The aim here is to find the biaxial strain in the (001) plane at which the volume per atom of ZnS (zinc blende) equals 20.12 Å³ to within 0.05 Å³. The calculations use PBE as implemented in CP2K. Calculations are available only at -1.5, 0, +1.5 and +3 %.

At +1.5 %, the starting point, the value is 20.47 Å³. So far the value is too high. It is known that stretching a crystal usually gives it more volume. The next run accordingly used 0 % and obtained 20.23 Å³. The last step went in the right direction but not far enough, so the next run is made further on, at -1.5 %. It gives 19.96 Å³. Between -1.5 % and 0 % no further setting is available, and neither of their results lies within the tolerance of the target value. The target, 20.12 Å³, would be reached at about -0.6 % on a straight line between them. The closest result is that of 0 %, 20.23 Å³.